## A target maximum zone-centre phonon frequency without LO shift among crystals that contain tellurium

Which of 13 crystals that contain tellurium has a maximum zone-centre phonon frequency without LO shift of 150.0 cm⁻¹, within 10.0 cm⁻¹, is determined by calculating the maximum zone-centre phonon frequency without LO shift for one candidate at a time with PET-OMat-S in UPET. The table below lists the mean nearest-neighbour distance of each candidate, taken from earlier calculations.

| candidate | mean nearest-neighbour distance (Å) |
|---|---|
| Cd4TeSe3 (P-43m) | 2.720 |
| Pr3BePTe4 (P-43m) | 2.733 |
| CoAg2SiTe4 (I-4) | 2.627 |
| Cd2Sn2TeS3 (Pmmm) | 2.851 |
| MgCd2Te3 (P3m1) | 2.844 |
| Hg2TeSe (P3m1) | 2.759 |
| Zn2AlAuTe4 (I-42m) | 2.677 |
| Mg2Cd2Te3S (Pmm2) | 2.674 |
| ZnCdTe2 (P3m1) | 2.730 |
| Mg3Cd2TeS4 (R3m) | 2.530 |
| CuAgAs2Te2 (Pmn2_1) | 2.534 |
| TeSeO6 (Pmma) | 1.829 |
| Sn4TeSe2S (Pmmm) | 2.995 |

For crystals that contain tellurium, earlier results indicate that the maximum zone-centre phonon frequency without LO shift is mostly lower where the mean nearest-neighbour distance is larger. Candidates are chosen accordingly.

1. For Mg2Cd2Te3S, the first candidate, a maximum zone-centre phonon frequency without LO shift of 313.6 cm⁻¹ is obtained.
2. A larger mean nearest-neighbour distance is sought because the last value is too high. The candidate Cd2Sn2TeS3 (2.851 Å) is taken and gives 216.2 cm⁻¹.
3. A linear estimate from the last two results places the target at a mean nearest-neighbour distance near 2.971 Å. The closest remaining candidate is Sn4TeSe2S, at 2.995 Å, which yields 155.3 cm⁻¹.

This is the crystal that was looked for. The search is concluded after three runs.